Pressure as a control on the density of VNi3 (I4/mmm)

We ask at which pressure the density of VNi3 (I4/mmm) reaches 9.191 g/cm³, within 0.010 g/cm³, and answer this with calculations using LDA in CP2K 2026.2. We restrict the runs to 0, 1.5, 3, 4.5 and 6 GPa, and no intermediate settings are computed.

Starting at 0 GPa, we find 9.038 g/cm³.

The search now has a value that is too low. Because pressure raises the density, it turns to 1.5 GPa, and this run produces 9.087 g/cm³.

The two most recent runs define a straight line that meets the target at about 4.7 GPa. The run at 4.5 GPa, the nearest available setting, gives 9.184 g/cm³.

With this result inside the tolerance, the search concludes.